From a set of 13 crystals of space group Amm2, a crystal with an effective hole mass of 1.3 mₑ, within 0.1 mₑ, is to be found by successive LDA calculations with VASP. Values of the band gap from earlier calculations are given below for all candidates.

| candidate | band gap (eV) |
|---|---|
| KNa5S6 | 0.664 |
| VAlPb2O6 | 0.904 |
| GeSnO3 | 1.435 |
| BaSrZr2O6 | 3.234 |
| BaHf2PbO6 | 3.720 |
| Sr2HfPbO6 | 1.056 |
| Zn4TeSe2S | 0.562 |
| RbNa5S6 | 0.668 |
| Ga4AsP3 | 1.195 |
| Ga3InAs2P2 | 0.531 |
| Al4AsP3 | 1.178 |
| CsNa5S6 | 0.666 |
| Hf2SnPbO6 | 2.216 |

Among crystals of space group Amm2, a larger effective hole mass has mostly been found together with a larger band gap in earlier work. The selection is guided accordingly.

Calculation of the first candidate, BaHf2PbO6, gives 1.6 mₑ.

The value exceeds the target, so a candidate with a smaller band gap is chosen. For BaSrZr2O6 (3.234 eV), 1.2 mₑ is obtained.

A value of 1.2 mₑ is obtained for BaSrZr2O6, which meets the target of 1.3 mₑ, and the search is concluded after two runs.